## Setting the biaxial strain in the (100) plane for a given strain normal to the plane of CdHg4Te5 (I-4m2)

This page records a search for the biaxial strain in the (100) plane that gives CdHg4Te5 (I-4m2) a strain normal to the plane of 0.7 %, within 0.1 %. All runs were made with PBE in VASP. Runs may be carried out at -1.5, -0.75, +0.75 and +1.5 %, and at no other settings.

At +1.5 %, a value of -1.2 % is found in the first run. Because a crystal that is stretched in a plane usually gets thinner across it, a value that is too low indicates on which side the next setting should lie. The setting +0.75 % was taken and yielded -0.6 %.

Linear estimation from the last two runs points to about -0.87 %, so -0.75 % is used as the nearest setting. This yields 0.7 %. With this, the target of 0.7 % is met within the tolerance, and the search is ended.